This entry looks for the biaxial strain in the (010) plane at which In5Sb2As2P (Cm) has a mean nearest-neighbour distance of 2.640 Å, within 0.002 Å. The runs use PET-OMat-S in UPET. Runs are available only at -3.6, -2.4, -1.2 and 0 %.

At 0 %, the first result is 2.683 Å. So far the result is too high. Since stretching a crystal usually moves its atoms apart, the search moves to −2.4 %. The value there is 2.652 Å. The next setting comes from a straight line through the last two runs, which gives about −3.3 %. The nearest available choice is −3.6 %. The run there gives 2.639 Å. This is within the tolerance of the target. The search ends.